Transverse strain of Ba3In2O6 (I4/mmm) as a function of strain along [001] under uniaxial stress

For Ba3In2O6 (I4/mmm), the strain along [001] under uniaxial stress that gives a transverse strain of 0.325 % within 0.060 % is determined with PBEsol, using Quantum ESPRESSO. The available settings are limited to -2.4, -1.2, +1.2 and +2.4 %.

At +1.2 %, a value of -0.282 % is obtained in the first run. The value obtained so far is too low. Since a crystal that is stretched in one direction usually shrinks across it, -2.4 % was run next, and 0.616 % was obtained. A straight line through the last two runs reaches the target at about -1.2 %. The nearest available setting, -1.2 %, gives 0.306 %. This lies within the tolerance of the target, and the search is stopped here.